Let us ask at what biaxial strain in the (111) plane the strain normal to the plane of BaS (rock salt) equals −0.6 %, allowing a tolerance of 0.1 %. The answer comes from calculations with PET-OMat-S, made in UPET. For this question the available settings are -1.5, -0.75, +0.75 and +1.5 %, and the answer must be drawn from among them.

Starting at −0.75 %, we find 0.7 %.

The value so far is too high. Since a crystal that is stretched in a plane usually gets thinner across it, the next setting lies on the side that corrects this, and it is +0.75 %. It gives −0.7 %.

That is within the tolerance, and the search stops here.